### Finding the share of S replaced by Se that gives MoTeS (single layer) a chosen mean nearest-neighbour distance

This search looks for the share of S replaced by Se that gives MoTeS (single layer) a mean nearest-neighbour distance of 2.5091 Å, to within 0.0030 Å. Each run is a PET-OMAD-S calculation in UPET 0.3.1. The possible settings are 0, 25, 50, 75 and 100 %. Values between them were not calculated.

The search starts at 25 %. This gives 2.5153 Å. This is too high. One run does not show which way to go. A second run is made at 50 %. It gives 2.5231 Å. The last two runs define a straight line. It meets the target at about 5 %. The next run is at 0 %, the nearest setting. The result is 2.5074 Å. The value is within the tolerance of the target, so the search stopped.